## Going through crystals that contain gallium to match a formation energy

Let's search 10 crystals that contain gallium for one whose formation energy comes to -0.779 eV/atom, within 0.080 eV/atom, calculating one candidate at a time with r2SCAN in the unnamed code. We can write down the mean nearest-neighbour distance for each candidate, since earlier calculations already give it:

| candidate | structure | mean nearest-neighbour distance (Å) |
|---|---|---|
| Ga3In4AsP6 | Cm | 2.44 |
| GaInS3 | R3c | 2.41 |
| YGa2N3 | P2_1/m | 1.98 |
| Ga3In2N5 | R-3m | 2.17 |
| GaIn5P6 | P31m | 2.48 |
| BeAlGaO4 | P2_1/m | 1.71 |
| Al5Ga3As4N4 | Cm | 1.97 |
| Ga5As2P2N | R3m | 2.26 |
| Ga2O3 | Pbcn | 1.94 |
| Ga2Re | P6_3/mmc | 2.49 |

Here is what guides the choice: among crystals that contain gallium, a larger mean nearest-neighbour distance mostly goes with a higher formation energy, going by earlier results.

1. The search opens with Ga2Re, with a formation energy of 0.309 eV/atom.
2. That is too high, so a crystal with a smaller mean nearest-neighbour distance comes next: Ga3In2N5, with a mean nearest-neighbour distance of 2.17 Å. It gives -0.014 eV/atom.
3. The result exceeds the target, and the search turns to a smaller mean nearest-neighbour distance. The choice is Ga2O3, at 1.94 Å, which yields -2.010 eV/atom.
4. Below the target. Next is YGa2N3, whose mean nearest-neighbour distance is larger at 1.98 Å, giving -0.739 eV/atom.

That matches -0.779 eV/atom, so the search ends here after four runs.